**Cd4Te2SeS (Pm): setting the density by biaxial strain in the (001) plane**

The question is which biaxial strain in the (001) plane brings the density of Cd4Te2SeS (Pm) to 5.743 g/cm³, within 0.010 g/cm³. Calculations with PET-OMAD-S in UPET 0.3.1 answer it. The available settings are -2.4, -1.2, 0, +1.2 and +2.4 %. No others can be run.

Run one is at 0 %. It gives 5.613 g/cm³.

So far the result is too low. Since stretching a crystal usually lowers its density, the next setting is -2.4 %. It gave 5.738 g/cm³. The result lies within the tolerance. No further runs are needed.